Among 15 films with (11-20) faces that contain selenium, we look for one whose ionisation energy is 4.70 eV, give or take 0.06 eV, using PBEsol in VASP to calculate one candidate after another.

The table shows the mean nearest-neighbour distance for every candidate, taken from earlier calculations.

| candidate | crystal structure | film | mean nearest-neighbour distance (Å) |
|---|---|---|---|
| ZnCdSeS(11-20) | P3m1 | 8.1 Å | 2.363 |
| CdHgSeS(11-20) | P3m1 | 4.2 Å | 2.478 |
| Cd4Te2SeS(11-20) | R3m | 11.0 Å | 2.630 |
| Sn2TeSe(11-20) | R-3m | 8.6 Å | 2.822 |
| In4CdP4Se(11-20) | R3m | 6.3 Å | 2.522 |
| Pb2SeS(11-20) | R-3m | 4.3 Å | 2.727 |
| GeSb2Se4(11-20) | R-3m | 3.8 Å | 2.510 |
| Ca4Sb2Se(11-20) | P-6m2 | 7.4 Å | 2.887 |
| MgZnSeS(11-20) | R3m | 10.0 Å | 2.370 |
| MgHgTeSe(11-20) | P3m1 | 8.9 Å | 2.614 |
| SnPbSe2(11-20) | R-3m | 4.3 Å | 2.758 |
| Cd5SeS4(11-20) | R3m | 8.3 Å | 2.486 |
| Zn2TeSe(11-20) | R3m | 4.1 Å | 2.423 |
| CdSnTeSe(11-20) | R3m | 4.3 Å | 2.668 |
| NaGdSeS(11-20) | R3m | 8.1 Å | 2.698 |

Within films with (11-20) faces that contain selenium, earlier results link a larger mean nearest-neighbour distance to a lower ionisation energy in most cases. That link steers the choice.

The first candidate is CdSnTeSe(11-20), with an ionisation energy of 5.07 eV.

Since the result is too high, the search turns to SnPbSe2(11-20), whose mean nearest-neighbour distance is larger at 2.758 Å. Its result is 4.67 eV.

The value lies within the tolerance, which makes this crystal the answer to the search.